# Selecting a crystal with a prescribed maximum zone-centre phonon frequency without LO shift from crystals with the zinc-blende structure

To find a maximum zone-centre phonon frequency without LO shift of 256.55 cm⁻¹ within 10.00 cm⁻¹ among 10 crystals with the zinc-blende structure, the candidates are calculated one by one with PBE in Quantum ESPRESSO.

The following table reports the volume per atom of each candidate from earlier calculations.

| candidate | volume per atom (Å³) |
|---|---|
| TlBr | 52.4 |
| TlF | 29.0 |
| RbF | 31.0 |
| GaP | 20.9 |
| GaAs | 23.7 |
| ZnO | 12.3 |
| AgBr | 31.5 |
| CuO | 11.6 |
| ZnS | 20.3 |
| BeTe | 22.7 |

For crystals with the zinc-blende structure, earlier results indicate that the volume per atom and the maximum zone-centre phonon frequency without LO shift mostly move in opposite directions: a larger volume per atom tends to accompany a smaller value of maximum zone-centre phonon frequency without LO shift. The choice of candidates follows this. The first candidate is RbF, with a maximum zone-centre phonon frequency without LO shift of 168.93 cm⁻¹. The result lies below the target. The search therefore moves to BeTe, whose volume per atom is smaller at 22.7 Å³, and obtains 456.56 cm⁻¹. A straight line through the previous two results reaches the target at a volume per atom of about 28.5 Å³. Calculating TlF, the closest remaining candidate at 29.0 Å³, gives 138.71 cm⁻¹. A linear estimate from the last two results puts the target near a volume per atom of 26.7 Å³. The nearest remaining candidate is GaAs (23.7 Å³), which yields 253.55 cm⁻¹. This crystal matches the target 256.55 cm⁻¹, so the search stops here after four runs.